Search over biaxial strain in the (001) plane for a target density in FeCo2NiB2 (Cm)

For FeCo2NiB2 (Cm), we vary the biaxial strain in the (001) plane until the density matches 7.903 g/cm³ within 0.010 g/cm³. All runs use PBE in VASP 6.6.1. The available settings are limited to -1, 0, +1 and +2 %.

At 0 %, the first calculation yields 7.979 g/cm³. We know that stretching a crystal usually lowers its density. As the present value is too high, the search continues with +1 % and obtains 7.907 g/cm³. This value is within the tolerance, which ends the search.